TiAl2PbO6 (I-42m): pressure required for a target effective electron mass

For TiAl2PbO6 (I-42m), the pressure giving an effective electron mass of 1.369 mₑ within 0.005 mₑ is sought by calculation (AM05, SIESTA 5.4.2). The crystal structures were relaxed beforehand with PBE. Only the following settings are open for runs: 0, 5, 10 and 15 GPa.

Initial setting 0 GPa. Result: 1.457 mₑ.

The starting setting was the end of the available range, and its value was too high. The search can move in one direction only. Next: 10 GPa, giving 1.371 mₑ.

That meets the target 1.369 mₑ within tolerance. Search stopped after two runs.